### Selection by density within a set of crystals of space group I-4m2

This search covers 10 crystals of space group I-4m2. The target is a density of 4.53 g/cm³, within 0.09 g/cm³. PBE calculations in the unnamed code are run for one candidate at a time.

The following table gives the mean atomic mass of all candidates. These values were available before the search.

```
candidate,mean atomic mass (u)
AlGa2P3,43
Cd3Hg2S5,90
Zn2Cd3Se5,86
ZnCd2S3,64
Ga2InAs3,80
Zn2Cd3S5,63
SrCl2,53
SnCl,77
Zn2Cd3O5,55
Ga3SbAs2,80
```

Within crystals of space group I-4m2, the mean atomic masses and densities from earlier results mostly rise together. A higher mean atomic mass thus points to a higher density. This guides which candidate is tried next.

First, SrCl2 is calculated. The result is 3.00 g/cm³. Too low, so we move to a higher mean atomic mass. The candidate is SnCl, at 77 u. The calculation yields 4.58 g/cm³. This crystal meets the requirement. The search ends after two runs.